Among 14 crystals of space group C2/m, a crystal is sought whose net spin moment per atom is 0.70 μB, within 0.04 μB. Each candidate is calculated in turn with LDA, using FLEUR. Structural relaxation had been carried out earlier with PBEsol, not with the method of these calculations.

The density of states near the Fermi level of every candidate is known from previous calculations and is tabulated as follows.

| candidate | DOS within 0.2 eV of the Fermi level (states/eV per atom) |
|---|---|
| CoNiCu | 0.97 |
| MnCrB8 | 0.23 |
| CoCuAu2 | 1.09 |
| AlRuBi2O6 | 0.42 |
| CoNi5 | 1.34 |
| Co2NiPt3 | 1.14 |
| Co3NiIr2 | 1.40 |
| Ni3Cu4 | 0.81 |
| CoCu5 | 0.89 |
| Fe3Ni2Pd | 0.97 |
| CoPd5 | 1.39 |
| Ni2Cu2Ru | 1.54 |
| CoNi6 | 1.37 |
| Co5NiIr2 | 1.40 |

The choice is guided by earlier results for crystals of space group C2/m: in these, a higher density of states near the Fermi level mostly accompanies a larger net spin moment per atom.

The search begins with Co2NiPt3. Its net spin moment per atom is calculated as 0.85 μB. This is too high, so a crystal with a lower density of states near the Fermi level is taken next: CoNiCu, whose density of states near the Fermi level is 0.97 states/eV per atom. It gives 0.69 μB. This crystal is the one sought, and the search ends here.